## Lattice parameter c of Al2PN (R3m) as a function of share of Al replaced by Si

The aim here is to find the share of Al replaced by Si at which Al2PN (R3m) has a lattice parameter c of 17.372 Å, give or take 0.009 Å. Each run uses PET-MAD-S 1.6 in UPET 0.3.1. The available settings are limited to 0, 7.14, 12.5 and 25 %.

The search opens with a run at 0 %. The result is 17.476 Å. Run one used an extreme setting, and its value was too high. That leaves settings on one side only, and 12.5 % comes next, giving 17.334 Å. Using a straight line through the two latest runs, the estimate is about 9.2 %. The nearest setting available is 7.14 %. Result: 17.367 Å. That is within tolerance of the target, so the search stops here after three runs.